To find the biaxial strain in the (010) plane at which the minimum direct gap of Ba2TiSnO6 (Pmm2) comes to 2.54 eV (within 0.01 eV), I did a series of PBE calculations with CP2K. Relaxation of the structures was done earlier, with PBEsol. Keep in mind that the calculations can only be done at -0.5, 0, +0.5 and +1 %.

I started at +1 %, which gave 2.43 eV. After the first result came back too low at an end of the range, the search could only go one way. +0.5 % was next in line and returned 2.47 eV. Going by a straight line through the last two points, about -0.37 % should hit the target. The nearest setting, -0.5 %, gave 2.54 eV. Since that falls inside the tolerance, no further runs were needed. In total it took three runs.

All of the runs above are collected here in the order I ran them.

| strain (%) | minimum direct gap (eV) |
|---|---|
| 1 | 2.43 |
| 0.5 | 2.47 |
| -0.5 | 2.54 |